For CdGeAs2 (Amm2), we looked for the biaxial strain in the (001) plane at which the strain normal to the plane was 2.0 %, give or take 0.3 %. We ran PBE in the unnamed code at one setting after another. We restricted ourselves to -2, -1, +1 and +2 %, because no calculations could be carried out at any other setting.

We started at +2 % and got -2.5 %.

At this point the value was too low. We knew that a crystal that is stretched in a plane usually gets thinner across it, so we chose -1 % as the next setting, on the side that this pointed to. It gave 1.2 %.

We drew a straight line through the last two results. It crossed the target at about -1.6 %, so we ran the nearest available setting, -2 %, and got 2.5 %.

The results for -2 % and -1 % lay on either side of the target of 2.0 %, but each was outside the tolerance. Because -2 % and -1 % were adjacent settings, the search stopped here. The nearest result came from -2 %, at 2.5 %. Interpolating linearly, we found that the target would be met at about -1.6 %.